Finding the biaxial strain in the (001) plane that gives GaIn2Cu3Se6 (P-4m2) the wanted volume per atom

We want to find the biaxial strain in the (001) plane at which GaIn2Cu3Se6 (P-4m2) has a volume per atom of 24.293 Å³, give or take 0.020 Å³. To find it, we run SevenNet-0 in SevenNet. We can only run the calculation at a fixed set of settings, namely -1, -0.5, 0, +0.5 and +1 %.

So first we try 0 %. That gives 24.463 Å³.

The current value is too high. It is known that stretching a crystal usually gives it more volume. Following that, the next setting is -1 %, with a result of 24.297 Å³.

This is close enough to the target of 24.293 Å³, and we can stop.